## Selecting from crystals that contain sodium a crystal with a wanted elastic constant C44

Exercise: which of 12 crystals that contain sodium has an elastic constant C44 of 23.92 GPa, within 0.60 GPa? The elastic constant C44 is calculated with AM05 in SIESTA 5.4.2, one candidate at a time. Start from formation energy, known for each candidate from earlier calculations.

| candidate | formation energy (eV/atom) |
|---|---|
| NaCaLaBr6 (P312) | −2.139 |
| NaSn3 (Cu3Au type) | −0.123 |
| NaCd (CsCl type) | 0.018 |
| NaLiHgTe2 (P-4m2) | −0.578 |
| Na3AgO2 (R-3m) | −0.885 |
| NaCaLaCl6 (P312) | −2.421 |
| Na2Cd3Te4 (P-43m) | −0.466 |
| NaAg (CsCl type) | 0.142 |
| NaCd3 (Cu3Au type) | −0.015 |
| NaPb3 (Cu3Au type) | −0.127 |
| NaIn3 (Cu3Au type) | −0.092 |
| NaZn (CsCl type) | 0.334 |

For crystals that contain sodium, earlier results show that those with a higher formation energy mostly have a higher elastic constant C44, so the choice follows formation energy. The first candidate is NaSn3, with an elastic constant C44 of 14.10 GPa. Since the value is too low, NaAg follows, its formation energy being higher at 0.142 eV/atom. It yields 24.20 GPa. This crystal meets the tolerance and ends the search.